## Selecting from crystals that contain zirconium by effective electron mass

We search 11 crystals that contain zirconium for one with an effective electron mass of 0.742 mₑ to within 0.010 mₑ. Candidates are calculated one after another using PBE in CP2K 2026.2. The calculations start from structures that had been relaxed with PBE+D3(BJ).

Earlier calculations provide the band gap for every candidate. These values are collected below.

| candidate | band gap (eV) |
|---|---|
| CaZrI2O2 (P4mm) | 1.062 |
| ZrSb2H2O6 (P-3m1) | 3.101 |
| SrZrI2O2 (P4mm) | 1.176 |
| ZrGePb2O6 (Pmm2) | 1.966 |
| ZrHf3Se4S4 (P3m1) | 0.524 |
| ZrHf2S6 (R-3) | 0.819 |
| ZrHf3SeS7 (Cm) | 0.636 |
| ZrPbI2O2 (P4mm) | 1.034 |
| BaZrI2O2 (P4mm) | 1.060 |
| ZrHf2S6 (P-3m1) | 0.753 |
| Zr4Se3S5 (Pm) | 0.396 |

Among crystals that contain zirconium, a larger band gap has mostly gone together with a larger effective electron mass in earlier results, and the choice of candidates is guided by this.

A first calculation for ZrHf2S6 (R-3) yields 0.573 mₑ.

With the result below the target, we continue with ZrGePb2O6, whose band gap is larger at 1.966 eV. It gives 0.746 mₑ.

With this result, the crystal sought has been found, after two runs in total.